The question was at which shear strain between [001] and [110] the Fermi velocity of Al (fcc) reached 14.91 ×10⁵ m/s, within 0.01 ×10⁵ m/s. We answered it with LDA calculations in VASP. The available settings were 0, +1.12, +2.25 and +3.38 %. No others could be used.

The search began at 0 %, which gave 14.97 ×10⁵ m/s. The first run had used the setting at one end of the range. Its result was too high. Only settings on one side were left. The next was +2.25 %. It gave 14.84 ×10⁵ m/s. From the last two runs, a straight line gave about +1.0 %. We took +1.12 %, the closest available. It gave 14.91 ×10⁵ m/s. This lay within the tolerance of the target, so we stopped.

The table below lists all runs in the order they were made.

| strain (%) | mean Fermi velocity (×10⁵ m/s) |
|---|---|
| 0 | 14.97 |
| 2.25 | 14.84 |
| 1.12 | 14.91 |